**Control of the band gap of NaYS2 (R-3m) by share of Na replaced by Li**

The question was at which share of Na replaced by Li the band gap of NaYS2 (R-3m) comes to 2.15 eV, within 0.02 eV. We answered it with PBEsol calculations in GPAW 26.7.0. No setting other than 0, 33.3, 66.7 and 100 % is accessible to the calculations.

The initial run at 33.3 % resulted in 2.08 eV.

Since one run alone gives no direction and the value was too low, a second run followed at 66.7 %. It yielded 1.95 eV.

From the last two runs, a linear estimate puts the target at about 15 %. The run at the nearest setting, 0 %, yielded 2.14 eV.

This meets the tolerance. In total, the search required three runs.